This search looks for the share of Ti replaced by Nb that gives ZrTi2 (P-6m2) a density of 7.81 g/cm³, to within 0.10 g/cm³. Each run is an r2SCAN calculation in GPAW. The possible settings are 0, 25, 50, 75 and 100 %. Values between them were not calculated.

The first run, at 25 %, gives 6.07 g/cm³. The value is below the target. The direction is not yet known, so a second run follows at 50 %. The result is 6.67 g/cm³.

A straight line through the last two runs reaches the target at about 98 %. The nearest available setting is 100 %. It gives 7.82 g/cm³. The result lies within the tolerance. No further runs were needed.